## Finding the pressure that sets the volume per atom of Si3GeO8 (C2/m)

We wish to know the pressure at which the volume per atom of Si3GeO8 (C2/m) comes to 8.16 Å³, give or take 0.01 Å³. Calculations with PET-MAD-S 1.6, carried out in UPET, will settle the question. It should be borne in mind that the computations are limited to 0, 2, 4 and 6 GPa.

The first run, at 2 GPa, gives 8.10 Å³. It is known that pressure lowers the volume per atom. With the present result too low, that points us towards 0 GPa, and the calculation there gives 8.16 Å³. We are within the tolerance, so the search is complete.